**Crystals of the NiAs type: search for a given Fermi velocity**

Among 9 crystals of the NiAs type, we looked for a Fermi velocity of 11.2 ×10⁵ m/s to within 0.3 ×10⁵ m/s, calculating one candidate at a time with PW91 in FLEUR. The crystal structures had been relaxed with PBE before these calculations.

For each candidate, the mean atomic mass was known beforehand:

| candidate | mean atomic mass (u) |
|---|---|
| FeS | 44 |
| FeTe | 92 |
| FeSe | 67 |
| GeSn | 96 |
| AuSn | 158 |
| CoSe | 69 |
| ZnAu | 131 |
| NbN | 53 |
| TiSe | 63 |

For crystals of the NiAs type, earlier results indicated that the Fermi velocity is mostly higher where the mean atomic mass is higher. The choice was guided by this. A first calculation for NbN gave 4.5 ×10⁵ m/s. Too low. The next candidate, GeSn, had a higher mean atomic mass of 96 u and came out at 9.2 ×10⁵ m/s. Since the result was too low, we chose ZnAu, with a higher mean atomic mass (131 u). Its result was 10.8 ×10⁵ m/s. The result fell short of the target, so we went to AuSn, whose mean atomic mass of 158 u is higher. It gave 11.3 ×10⁵ m/s. So this was the crystal in question, found after four runs.